At which pressure does the lattice parameter b of Al2Co4Si3Ge (Cm) come to 3.8363 Å, within 0.0060 Å? This is answered with calculations in VASP, using PBEsol. The available settings are limited to 0, 5, 10 and 15 GPa.

We begin with a run at 10 GPa. This gives 3.8495 Å. At this point the value is too high. The relevant fact is that pressure usually shortens the lattice parameters. This points to 15 GPa as the next setting. The run gives 3.8193 Å. Settings 10 GPa and 15 GPa sit next to each other in the range. Their results bracket the target of 3.8363 Å. Yet both are outside the tolerance. We report 10 GPa as the closest, with 3.8495 Å. A linear estimate between them gives about 12.2 GPa.